To find which of 9 crystals of three elements reached a band gap of 3.87 eV, within 0.20 eV, candidates were calculated singly with HSE06@PBE in GPAW. All crystal structures had been relaxed beforehand using PBEsol. The mean atomic mass was already known for every candidate, as the table below lists.

```
candidate  structure  mean atomic mass (u)
CaZn3O4           Cm                    38
Al5Sb4P         Imm2                    65
Rb4HCl3       P4/mmm                    56
NaAsSe2           Cm                    64
Li3BrO         Pm-3m                    23
SrCaF4        P4/mmm                    34
NaLiS2          C2/m                    24
Ge2SnN4         Imma                    46
LaNbO4          Cmmm                    49
```

This rule held for crystals of three elements in earlier results: those with a higher mean atomic mass mostly had a smaller band gap. It shaped the order of the search.

The search began with Al5Sb4P, which gave 1.31 eV. The value was too low, pointing to a lower mean atomic mass. The next candidate, LaNbO4 with 49 u, gave 3.91 eV. That was close enough to 3.87 eV, so this crystal was the one the search had been looking for. It took two runs.